**A search of crystals that contain germanium for a given transverse speed of sound**

The search covers 8 crystals that contain germanium for a transverse speed of sound of 3.47 km/s ± 0.06 km/s. Each candidate is calculated separately with PET-OMAD-S+D3(BJ) in UPET. The candidates and their mean nearest-neighbour distances, from earlier calculations:

| candidate | structure | mean nearest-neighbour distance (Å) |
|---|---|---|
| TiSiGeN4 | Pm | 1.79 |
| Si2GeS6 | C2 | 2.14 |
| Si2Ge3SnN8 | Pm | 1.79 |
| Ge3Sn3N8 | P-6 | 1.89 |
| In4GeSb2Te | I-42m | 2.67 |
| Hf3Ge3N8 | R-3m | 1.96 |
| SiGe4SnN8 | Pm | 1.82 |
| Ge5SnN8 | Pm | 1.84 |

The choice is guided by earlier results for crystals that contain germanium: where the mean nearest-neighbour distance is larger, the transverse speed of sound is mostly lower.

Candidate one, Ge5SnN8, yields 3.35 km/s. To raise the value, TiSiGeN4 (mean nearest-neighbour distance 1.79 Å, so smaller) is tried: 3.50 km/s. This is close enough to 3.47 km/s. The crystal sought has been found after two runs.